Search across 13 crystals that contain vanadium. Target longitudinal speed of sound: 8.847 km/s ± 0.200 km/s. Each candidate is run with SevenNet-0 in SevenNet.

For each candidate, volume per atom is already known from earlier calculations:

| candidate | structure | volume per atom (Å³) |
|---|---|---|
| Nb5VPt2 | P-4m2 | 17.14 |
| VFeSb | half-Heusler | 16.45 |
| Ta3V2N5 | P-6m2 | 10.20 |
| CaV2O6 | Fm-3m | 11.80 |
| V6SiSn | Pm-3 | 14.15 |
| VIrO3 | R3c | 10.77 |
| HfTaVC2 | R3m | 12.80 |
| V2Co | I4/mcm | 12.70 |
| Zr2VCN2 | P-3m1 | 11.44 |
| Ti2VCN2 | P-3m1 | 9.63 |
| Nb3VO8 | Cmmm | 12.15 |
| V3MoO8 | Cm | 12.69 |
| TiTaVN3 | P-6 | 10.77 |

For crystals that contain vanadium, a larger volume per atom has mostly gone with a lower longitudinal speed of sound in earlier results. That trend steers the selection. VIrO3 is run first and gives 5.501 km/s. Result too low. Next candidate Ti2VCN2, volume per atom 9.63 Å³, smaller than before. Result 8.834 km/s. This crystal is the one the search was looking for.